## Search among point defects in crystals that contain sulfur for a target change in volume per atom

The change in volume per atom of 15 point defects in crystals that contain sulfur is calculated one by one with PBE+D3(BJ) in the unnamed code until one comes to -0.38 % within 0.07 %.

The table lists the distance to the site's neighbours of every candidate, taken from earlier calculations.

| candidate | crystal structure | defect | mean distance to neighbours (Å) |
|---|---|---|---|
| Ti4Se7S | Pm | As-doped, cell of 48 atoms | 2.53 |
| Mo4TeSe4S3 | Pm | As-doped, cell of 24 atoms | 2.54 |
| WTeS | R3m | Cl-doped, cell of 36 atoms | 2.51 |
| VMoS4 | P-3m1 | 12.5% Br | 2.66 |
| HfNbSnS6 | P3m1 | P-doped, cell of 36 atoms | 2.48 |
| SnS2 | CdI2 type | Al-doped, cell of 27 atoms | 2.46 |
| TaMo3Se2S6 | Pm | N-doped, cell of 24 atoms | 2.00 |
| TaMo3S8 | P-6m2 | Re-doped, cell of 36 atoms | 2.39 |
| ZrSn2SeS5 | P3m1 | 2.86% As | 2.68 |
| TaSnSe2S2 | Pm | As-doped, cell of 24 atoms | 2.69 |
| WMo3Se3S5 | Pm | Re-doped, cell of 24 atoms | 2.42 |
| TiPdMoS6 | Cm | As-doped, cell of 27 atoms | 2.70 |
| Mo4Te3S5 | P3m1 | Ta-doped, cell of 48 atoms | 2.74 |
| WMoSe3S | Cm | P-doped, cell of 24 atoms | 2.42 |
| W3Se2S4 | Cm | 8.33% Cl | 2.49 |

Within point defects in crystals that contain sulfur, earlier data link a larger distance to the site's neighbours with a larger change in volume per atom in most cases. This guides the choice, and the rule is not applied beyond point defects in crystals that contain sulfur. The first candidate is Cl-doped WTeS, with a change in volume per atom of 0.14 %. Above target, so a smaller distance to the site's neighbours is needed. Re-doped WMo3Se3S5, at 2.42 Å, gives -0.94 %. Linear estimate: a distance to the site's neighbours of about 2.47 Å. The nearest remaining candidate, P-doped HfNbSnS6 (2.48 Å), gives -0.33 %. This matches the target of -0.38 % within the tolerance, so the crystal is the one looked for.